The biaxial strain in the (100) plane at which Sc3In2N5 (Immm) reaches a target volume per atom

We look for the biaxial strain in the (100) plane at which the volume per atom of Sc3In2N5 (Immm) reaches 11.514 Å³ within 0.040 Å³, and answer this with PBEsol calculations in VASP 6.6.1. Only the settings -1.5, 0, +1.5 and +3 % are open to calculation.

The first run, at +3 %, gives 12.311 Å³. The value so far is too high. Since stretching a crystal usually gives it more volume, the next run moves to 0 %, which gives 11.771 Å³. From a linear estimate through the last two runs, the target lies at about -1.4 %. The closest setting we can use is -1.5 %, which gives 11.518 Å³. With this value inside the tolerance, no further run is needed.